### Tuning the transverse strain of Cd4HgS5 (P3m1) by strain along [0001] under uniaxial stress

Using LAMMPS with Stillinger-Weber, I looked for the strain along [0001] under uniaxial stress at which the transverse strain of Cd4HgS5 (P3m1) came to -0.180 %, allowing a deviation of 0.040 %. The set of settings open to calculation was -1.6, -0.8, +0.8 and +1.6 %, and nothing else.

Starting at -1.6 %, I got 0.367 %. The result so far was too high, and a crystal that is stretched in one direction usually shrinks across it. That pointed to +0.8 % as the next setting, which gave -0.177 %. With that run inside the tolerance, the search was complete after two runs.